### Finding a target density among crystals of space group Im-3m that contain nickel

The task is to find, among 12 crystals of space group Im-3m that contain nickel, one whose density is 7.2 g/cm³ within 0.2 g/cm³. The density comes from PBEsol calculations in VASP 6.6.1, run for one candidate at a time. Here is the mean atomic mass for all candidates, which was known beforehand.

| candidate | mean atomic mass (u) |
|---|---|
| Ti3AlNi4 | 50.7 |
| In4Ni3Ag | 92.9 |
| Al4Ni3Rh | 48.4 |
| Al4NiPt3 | 94.0 |
| Al4Co3Ni | 42.9 |
| Al3InNi4 | 53.8 |
| Sc3Al4Ni | 37.7 |
| Ga4NiIr3 | 114.3 |
| Zn4Ni | 64.0 |
| Zn3Ni12Ge | 60.8 |
| Hf4Ni7Ge6 | 91.8 |
| Al4NiRh3 | 59.4 |

Earlier results for crystals of space group Im-3m that contain nickel show that those with a higher mean atomic mass mostly have a higher density. That guides the choice of the next candidate.

The search begins with Zn3Ni12Ge, which gives 9.2 g/cm³. The last result lies above the target. Going to a lower mean atomic mass, the choice is Al4Co3Ni with 42.9 u, giving 6.3 g/cm³. Linearly, the last two results point to a mean atomic mass near 48.5 u. The next candidate is Al4Ni3Rh, whose mean atomic mass of 48.4 u is nearest, and it gives 6.6 g/cm³. A linear estimate from the last two points places the target near a mean atomic mass of 59.4 u. The nearest candidate left is Al4NiRh3 (59.4 u), which gives 7.7 g/cm³. From the last two results, the linear estimate is a mean atomic mass of about 54.4 u. Among those left, Al3InNi4 is nearest with 53.8 u. It gives 7.1 g/cm³. That is within the tolerance, so this crystal is the one being looked for.